# Finding the biaxial strain in the (001) plane that gives BaSnO3 (cubic perovskite) a chosen volume per atom

For BaSnO3 (cubic perovskite), I searched for the biaxial strain in the (001) plane that gives a volume per atom of 14.881 Å³ within 0.020 Å³, using calculations with PBE in ABINIT. I could only run the calculations at -0.5, 0, +0.5 and +1 %.

My first run, at 0 %, gave 14.671 Å³. The value so far was too low. Since stretching a crystal usually gives it more volume, I moved to +0.5 %, which gave 14.775 Å³. A linear estimate from the last two runs put the target at about +1.01 %. I could not use that value exactly, so I ran +1 % instead and obtained 14.880 Å³. That is close enough to the target of 14.881 Å³, and the search ended after three runs.